Finding a crystal with a chosen elastic constant C33 among crystals of space group R3m

Among 11 crystals of space group R3m, the aim is to find one whose elastic constant C33 is 188.7 GPa, within 9.0 GPa. Each candidate is calculated in turn with PET-OMat-S using UPET.

The following values of mean nearest-neighbour distance come from earlier calculations on the candidates.

| candidate | mean nearest-neighbour distance (Å) |
|---|---|
| InB6Sb7 | 2.337 |
| Mg5Se4S | 2.554 |
| Mg3HgTe3Se | 2.767 |
| ZrTi4V2N7 | 2.121 |
| Al4Sb3As | 2.613 |
| LiInTe2 | 2.762 |
| Al4InP4N | 2.263 |
| Co3Si2SeS | 2.234 |
| Y2Pd2BiSb | 2.856 |
| Ga7As3P4 | 2.405 |
| GaAg3Pd3Sb | 2.725 |

Among crystals of space group R3m, a larger mean nearest-neighbour distance has mostly gone with a lower elastic constant C33 in earlier results, and the search uses this as a guide.

The first candidate is LiInTe2, with an elastic constant C33 of 24.7 GPa. Since the value is too low, the search turns to a smaller mean nearest-neighbour distance, choosing Ga7As3P4 (2.405 Å). It gives 143.8 GPa. On a straight line through the two latest results, the target corresponds to a mean nearest-neighbour distance near 2.270 Å. Next is Al4InP4N, the closest of those left at 2.263 Å. It gives 183.1 GPa. This crystal is the one that was looked for, so the search ends after three runs.